We want a transverse strain of 0.12 % for Si2GeO6 (C2), within 0.03 %. The setting to change is the strain along [100] under uniaxial stress. All runs are rigid-ion Morse calculations in LAMMPS 22 Jul 2025. Only a fixed set of settings can be used. These are -1.5, -0.75, +0.75 and +1.5 %.

We start at +1.5 %. The result is -0.27 %.

So far the result is too low. Because a crystal that is stretched in one direction usually shrinks across it, the next setting is +0.75 %. It gives -0.12 %.

Fit a straight line to the last two points. It predicts the target at about -0.45 %. So we try -0.75 %, which gives 0.14 %.

That is within the tolerance, so the search stops here.